### Searching among crystals of space group Pm-3m for a given density

Which of 13 crystals of space group Pm-3m has a density of 17.39 g/cm³, within 0.40 g/cm³? We calculate the density for one candidate at a time, using LDA in VASP. Each candidate comes with a known mean atomic mass, as listed here.

```
candidate  mean atomic mass (u)
I                         126.9
Li3SCl                     17.7
TiO                        31.9
Sr3SnO                     79.5
Al                         27.0
Ca3AsP                     45.2
Ag                        107.9
W                         183.8
Ni                         58.7
Lu3PbC                    148.8
Cd                        112.4
Y                          88.9
Na3HSe                     29.8
```

In earlier results for crystals of space group Pm-3m, crystals with a higher mean atomic mass mostly show a higher density. The choice of candidate follows this trend.

Our first calculation is for Al. The density is 2.32 g/cm³.

That is too low, so next we pick a crystal with a higher mean atomic mass: W, at 183.8 u. It gives 17.39 g/cm³.

The result lies within the tolerance, so we have found the crystal we wanted after two runs.